**Locating the strain along [001] under uniaxial stress at which Li2TiNiS4 (P2/m) reaches a target volume per atom**

We want to find the strain along [001] under uniaxial stress at which Li2TiNiS4 (P2/m) has a volume per atom of 16.052 Å³, give or take 0.020 Å³. The runs use PET-OMat-S in UPET 0.3.1. We can run the calculation at -2, -1, 0, +1 and +2 %, and at no other setting.

Our starting point is 0 %, which gives 15.939 Å³. The result so far is too low, and stretching a crystal usually gives it more volume. On that basis the search continues with +2 %, which returns 16.145 Å³.

The last two points, joined by a straight line, suggest about +1.1 %. We take the nearest available setting, +1 %, which gives 16.042 Å³. This meets the target of 16.052 Å³ within the tolerance, so no further runs are needed.

For reference, every run is collected in the following table in the order it was carried out.

```
strain (%)  volume per atom (Å³)
0                         15.939
2                         16.145
1                         16.042
```